Target: a maximum atomic spin moment of 1.612 μB, within 0.100 μB. Candidates: 12 films with (100) faces. Method: PBEsol in GPAW 26.7.0 with local orbitals, one candidate per run. For each candidate, the density of states near the Fermi level from earlier calculations is as follows:

| candidate | crystal structure | film | DOS within 0.2 eV of the Fermi level (states/eV per atom) |
|---|---|---|---|
| FeCo4(100) | C2/m | 3.6 Å | 1.2 |
| CoCu(100) | P4/nmm | 3.6 Å | 0.9 |
| CaMnSn(100) | P4/nmm | 11.1 Å | 0.8 |
| TiRuO4(100) | Cmmm | 6.5 Å | 0.7 |
| CaFe2AsP(100) | I4mm | 3.9 Å | 1.0 |
| AlCo2Pt(100) | I4/mmm | 5.5 Å | 1.4 |
| InCo2Sb(100) | P2_1 | 4.9 Å | 1.2 |
| CoCu4(100) | C2/m | 3.7 Å | 0.9 |
| FeCo(100) | Cmmm | 8.3 Å | 1.0 |
| TiVSiGe(100) | – | 7 Å, V at the surface | 0.8 |
| CuSnO2(100) | I4mm | 7.7 Å | 0.5 |
| CoRuSi2(100) | P2_1 | 9.1 Å | 0.5 |

In earlier results for films with (100) faces, those with a higher density of states near the Fermi level mostly have a larger maximum atomic spin moment. The choice of candidate follows this trend.

The first run, on FeCo(100), yields 2.801 μB. The value exceeds the target, which points to a lower density of states near the Fermi level. TiRuO4(100), with 0.7 states/eV per atom, gives 0.007 μB. A higher density of states near the Fermi level should raise the result, so CoCu4(100) (0.9 states/eV per atom) follows and gives 1.681 μB. This crystal fits the target, and no further candidates are needed.